For Al4As3P (Amm2), we are looking for the biaxial strain in the (001) plane that gives a band gap of 1.33 eV within 0.01 eV. Each run is an LDA calculation in PySCF 2.15.1. Before these calculations, we relaxed all structures with PBE. Runs are only possible at 0, +0.75, +1.5 and +2.25 %.

First up is the run at 0 %, which gives 1.42 eV. A value that is too high from the very end of the range narrows things down to one side. Our next run therefore used +0.75 %, and it returned 1.41 eV. The last step helped but did not reach the target, so we continued to +1.5 %. The result is 1.33 eV. That is within the tolerance, so the search ends here after three runs.